Share of Ge replaced by Si needed for a given band gap in MgGeN2 (P3m1)

Calculations with PBE, run in SIESTA, were used to find the share of Ge replaced by Si that brings the band gap of MgGeN2 (P3m1) to 1.3 eV, allowing a deviation of 0.1 eV. For this question the available runs cover 0, 33.3, 66.7 and 100 % only.

The first run, at 66.7 %, gives 0.6 eV. That falls short of the target, but one run alone does not reveal the direction to take. A second run at 33.3 % yields 0.2 eV. This went the wrong way. At 100 %, on the other side, the result is 1.3 eV. With this the result falls inside the tolerance, so no further runs are needed.